At which biaxial strain in the (0001) plane does the density of CuAuSn2 (P3m1) come to 10.109 g/cm³, within 0.020 g/cm³? This is answered with calculations in VASP 6.6.1, using r2SCAN. The only settings that can be computed are -3.6, -2.4, -1.2 and 0 %.

The first setting tried is 0 %. The calculation gives 9.962 g/cm³.

The current value is too low. From physics, stretching a crystal usually lowers its density. The search therefore moves to -1.2 %. This run gives 10.123 g/cm³.

This value is close enough to 10.109 g/cm³. The search ends after two runs.